**Finding a target maximum instantaneous d-shell moment among crystals with the Heusler structure**

We look for a maximum instantaneous d-shell moment of 3.85 μB, within 0.10 μB, among 13 crystals with the Heusler structure. Each candidate is calculated separately. The method is PBEsol+DMFT, the program w2dynamics. The structures used here come from an earlier relaxation with r2SCAN. The calculations assume a paramagnet at 600 K. We already have the maximum lasting d-shell moment for all candidates from earlier calculations. They are listed below.

```
candidate  max. lasting moment of a d shell (μB)
AgPd2Sn                                      0.0
Al2NiCu                                      0.0
Al2NiAg                                      0.0
MnInCo2                                      3.6
AlCuPd2                                      0.0
Ta2RuW                                       0.0
TaInRu2                                      0.1
TaCuRu2                                      0.1
AlGaCo2                                      0.2
InFeCo2                                      2.7
MnAlCo2                                      3.2
TaAlCo2                                      0.5
MnCo2Pb                                      3.7
```

The maximum lasting d-shell moment helps us here. In earlier results for crystals with the Heusler structure, crystals with a larger maximum lasting d-shell moment mostly also had a larger maximum instantaneous d-shell moment. Our first choice is Ta2RuW. The calculated maximum instantaneous d-shell moment is 1.51 μB. The value is below the target. Next comes MnAlCo2, whose maximum lasting d-shell moment is larger at 3.2 μB. The result is 3.46 μB. This lies below the target. So we move to a larger maximum lasting d-shell moment. MnCo2Pb has 3.7 μB and gives 3.80 μB. It is within the tolerance, so the search ends with this crystal.